## Finding a wanted volume per atom among crystals of two elements

Among 10 crystals of two elements, I searched for one with a volume per atom of 13.4 Å³, within 1.0 Å³. The calculations used PBE in the unnamed plane-wave code, one candidate per run.

For all candidates, the mean atomic mass is known beforehand:

<table>
<tr><th>candidate</th><th>mean atomic mass (u)</th></tr>
<tr><td>Ba4N (Pm-3m)</td><td>112.7</td></tr>
<tr><td>Ga2O3 (R-3c)</td><td>37.5</td></tr>
<tr><td>Re2B (Pnnm)</td><td>127.7</td></tr>
<tr><td>BeRu3 (Cu3Au type)</td><td>78.1</td></tr>
<tr><td>CoH3 (ReO3 type)</td><td>15.5</td></tr>
<tr><td>SbSe4 (Pm-3m)</td><td>87.5</td></tr>
<tr><td>Al2O3 (R-3)</td><td>20.4</td></tr>
<tr><td>BaTe (R-3m)</td><td>132.5</td></tr>
<tr><td>SrOs (P4/mmm)</td><td>138.9</td></tr>
<tr><td>HgSe2 (P6/mmm)</td><td>119.5</td></tr>
</table>

I went by a trend seen in earlier results for crystals of two elements. Those with a higher mean atomic mass mostly have a larger volume per atom. I started with BaTe, which gives 44.2 Å³. That is too high. So the next candidate has a lower mean atomic mass: Al2O3, at 20.4 u. It gives 9.2 Å³. A straight line through the last two points suggests a mean atomic mass of about 33.9 u. So I took Ga2O3, at 37.5 u, the closest remaining match. That gives 10.1 Å³. The last two results, on a straight line, reach the target at a mean atomic mass near 100.2 u. Among the candidates left, Ba4N is nearest with 112.7 u. It comes out at 41.4 Å³. Too high, so I picked BeRu3, whose mean atomic mass is lower at 78.1 u. Its result is 12.8 Å³. So this is the crystal that meets 13.4 Å³.